The task is to identify, among 12 crystals of four elements, one with a Debye temperature of 594 K within 20 K. Calculations with PBEsol in GPAW are carried out for one candidate at a time. For all candidates the mean atomic mass is available in advance. The values are as follows.

| candidate | mean atomic mass (u) |
|---|---|
| ZrHfTeO3 (Pmm2) | 74 |
| KLiHgTe2 (I-4m2) | 100 |
| Be2SiGeP4 (I-4) | 30 |
| Al4CN2O (I-42m) | 20 |
| Cs2CdPbF6 (Fm-3m) | 70 |
| Mg6SiGeSn (Imm2) | 41 |
| AlGaIn2S6 (R3) | 52 |
| BaHf2PbO6 (Pmm2) | 80 |
| AgBi2S3Br (P2_1/m) | 100 |
| NaLi2Y3S6 (C2/m) | 41 |
| Ga2In2SeS3 (Pm) | 68 |
| Ba2BiAsO6 (Fm-3m) | 65 |

For crystals of four elements, a higher mean atomic mass has mostly been accompanied by a lower Debye temperature in earlier results. This relation is used to direct the search.

The first candidate is Mg6SiGeSn, whose Debye temperature comes out as 420 K.

As the value is too low, the search moved to a lower mean atomic mass, taking Al4CN2O (20 u). The outcome was 834 K.

A straight line through the last two results places the target at a mean atomic mass of about 32 u. Of the remaining candidates, Be2SiGeP4 comes nearest, at 30 u, and it gave 608 K.

This crystal is therefore the one sought, and the search is concluded after three runs.